Which biaxial strain in the (0001) plane gives GaCuSb2Te5 (P3m1) the mean nearest-neighbour distance we want

Here's the question. At what biaxial strain in the (0001) plane does the mean nearest-neighbour distance of GaCuSb2Te5 (P3m1) reach 2.923 Å, within 0.002 Å? We answer it with PBE+D3(BJ) calculations in GPAW 26.7.0. Runs are possible at 0, +1.2, +2.4 and +3.6 %. That's the full list.

First run: 0 %. Result: 2.887 Å. So far the value is too low. We know that stretching a crystal usually moves its atoms apart. So the next setting is +2.4 %. It gives 2.911 Å. Draw a straight line through the last two runs. It hits the target at about +3.6 %. The nearest setting we can use is +3.6 %. There we get 2.924 Å. That is close enough to 2.923 Å. The search is done after three runs.